### Finding the biaxial strain in the (100) plane at which Cu2ZnSnSe4 (I-42m) reaches a chosen mean nearest-neighbour distance

The aim here is to find the biaxial strain in the (100) plane at which the mean nearest-neighbour distance of Cu2ZnSnSe4 (I-42m) reaches 2.424 Å, within 0.001 Å. This is done with calculations using PBEsol in VASP. No settings other than -1.5, -0.75, 0, +0.75 and +1.5 % can be used in the calculations.

The search starts at -0.75 %, where the result is 2.415 Å. At this stage the value is too low. Since stretching a crystal usually moves its atoms apart, the search moved to 0 %, and the calculation there gave 2.420 Å.

A linear estimate from the last two runs gives about +0.60 %. The next run is therefore made at +0.75 %, the nearest available setting, and gives 2.424 Å. With this value inside the tolerance, the search is finished.